Among 10 crystals of space group R32, we search for a formation energy of -0.560 eV/atom, with a tolerance of 0.100 eV/atom. The formation energy is calculated for one candidate after another, with PBE in GPAW. We already have the volume per atom for each candidate from earlier calculations. Here they are.

| candidate | volume per atom (Å³) |
|---|---|
| SrZrAl2O6 | 10.6 |
| SrTiAl2O6 | 10.5 |
| WMo2C3 | 10.4 |
| SrHfAl2O6 | 10.5 |
| SiPbO3 | 12.1 |
| Ca2Si3C | 18.0 |
| GaInS3 | 20.8 |
| AlInSe3 | 23.8 |
| SrSnBi2O6 | 17.3 |
| CaZrAl2O6 | 10.2 |

Earlier results for crystals of space group R32 show a trend. Those with a larger volume per atom mostly have a higher formation energy. I used this to choose the next candidate.

1. We start with SrZrAl2O6. The result is -2.951 eV/atom.
2. Since the result is too low, we look for a larger volume per atom. GaInS3 has 20.8 Å³. Its result is -0.514 eV/atom.

This is within the tolerance of the target. So this is the crystal we were looking for.